Calculations in UPET 0.3.1 with PET-OMAD-S are used here. They should find the share of As replaced by Sb at which BaPd2AsP (Cmm2) reaches a volume per atom of 22.4 Å³, within 0.1 Å³. The choice of settings is fixed. Calculations can be done at 0, 33.3, 66.7 and 100 %, and at no other values.

The search begins at 0 %, with a result of 20.6 Å³. At the end of the range, the first run gave a value that is too low. That leaves settings on one side only. Next is 33.3 %, which gives 21.2 Å³. By a straight line through the last two points, the target lies at about 100 %. The run at 100 %, the nearest setting, gives 22.4 Å³. That is close enough to 22.4 Å³. The search stops after three runs.